Finding the strain along [11-20] under uniaxial stress that gives Ca2IN (R-3m) a chosen mean nearest-neighbour distance

The goal is the strain along [11-20] under uniaxial stress at which Ca2IN (R-3m) has a mean nearest-neighbour distance of 2.6064 Å, to within 0.0010 Å. Each run uses PBEsol+D3(BJ) in SIESTA. Only -3, -2, -1 and 0 % are open to calculation.

A first calculation at 0 % gives 2.6364 Å. The result is too high, and stretching a crystal usually moves its atoms apart. So -1 % is the next setting. It yields 2.6263 Å. A straight line through the last two results points to -3.0 %. The nearest setting we can use is -3 %. It gives 2.6066 Å. Close enough to the target of 2.6064 Å. The search ends after three runs.